**Which biaxial strain in the (001) plane sets the in-plane stress of CdZnS2 (P-4m2) to a given value**

The aim is the biaxial strain in the (001) plane at which CdZnS2 (P-4m2) has an in-plane stress of 0.69 GPa (tolerance 0.20 GPa). Runs were done with PET-OMAD-S+D3(BJ) in UPET. There are no runs outside -2.4, -1.2, +1.2 and +2.4 %, so intermediate settings cannot be checked.

Starting at -2.4 % gives -1.66 GPa. The last value is too low, and more stretching needs more tensile stress. The next setting is therefore -1.2 %, with a result of -0.80 GPa. Fitting a line through the last two results puts the target near +0.9 %. I ran the nearest setting, +1.2 %: 0.77 GPa. That is close enough to 0.69 GPa to be within the tolerance, so no further runs are needed.